Among 10 crystals of space group I-4, we look for one with a minimum direct gap of 2.1 eV, to within 0.2 eV. Each candidate is calculated in turn with HSE06, using VASP. The geometry of each crystal comes from an earlier relaxation with PBEsol. For every candidate we already have the mean atomic mass, and the table gives it.

\begin{tabular}{lr}
\hline
candidate & mean atomic mass (u) \\
\hline
Cu2HgSnTe4 & 119.60 \\
BaCdWMoO8 & 54.79 \\
Al2CuAgSe4 & 67.66 \\
ZnSO4 & 26.91 \\
Cu2ZnSnS4 & 54.93 \\
Si4GeC5 & 24.50 \\
Li2GePbS4 & 52.74 \\
NaAuRe2O8 & 60.03 \\
CaGaInTe4 & 105.00 \\
BeSO4 & 17.51 \\
\hline
\end{tabular}

We are guided by earlier results for crystals of space group I-4, in which those with a higher mean atomic mass mostly show a smaller minimum direct gap.

For BeSO4, the first candidate, the minimum direct gap is 9.2 eV.

Since the value is too high, we pick a candidate with a higher mean atomic mass. That is Cu2HgSnTe4, at 119.60 u, which yields 0.3 eV.

Treating the last two results as lying on a straight line, we expect the target near a mean atomic mass of 98.95 u. We take CaGaInTe4, whose mean atomic mass of 105.00 u is closest, and get 1.4 eV.

The value falls short, so we go to Al2CuAgSe4, whose mean atomic mass of 67.66 u is lower. We obtain 2.2 eV.

With this crystal the target of 2.1 eV is met, and the search ends after four runs.